Finding the biaxial strain in the (010) plane at which WMo3Te8 (Pmm2) reaches a target volume per atom

To answer at which biaxial strain in the (010) plane the volume per atom of WMo3Te8 (Pmm2) reaches 26.020 Å³ within 0.080 Å³, runs with rev-vdW-DF2 in Quantum ESPRESSO 7.5 are carried out. Only the settings -2, -1, 0, +1 and +2 % were available for the runs.

The first run, at +2 %, gives 26.462 Å³. It is known that stretching a crystal usually gives it more volume. With the present value too high, the next run therefore uses +1 %, which yields 26.075 Å³. With this value inside the tolerance, the search is complete after two runs.